Using PBEsol in VASP, I went through 14 crystals of space group I4_1/a one at a time to find one with a linear thermal expansion coefficient at 300 K of 36 ×10⁻⁶/K, allowing 1 ×10⁻⁶/K. For each candidate, the bulk modulus from earlier calculations is shown in the table.

```
candidate  bulk modulus (GPa)
BiVO4                     138
BaWO4                      63
BaMoO4                     63
WPbO4                      75
ZrSiO4                    244
SrWO4                      72
RbTcO4                     20
NaIO4                      31
CaWO4                      82
MoPbO4                     75
BiAsO4                    140
HfGeO4                    236
NaReO4                     29
CaMoO4                     82
```

For crystals of space group I4_1/a, a higher bulk modulus had mostly gone with a smaller linear thermal expansion coefficient at 300 K in earlier results. I chose candidates with that in mind.

The search began with CaWO4, for which I got 11 ×10⁻⁶/K.

The result was below the target, so the next candidate needed a lower bulk modulus. I chose RbTcO4 (20 GPa), which gave 44 ×10⁻⁶/K.

Joining the last two results with a straight line gave about 35 GPa for the bulk modulus needed. I picked NaIO4 (31 GPa), the nearest one left, and got 36 ×10⁻⁶/K.

The result was within the tolerance, so the search among the crystals ended here after three runs.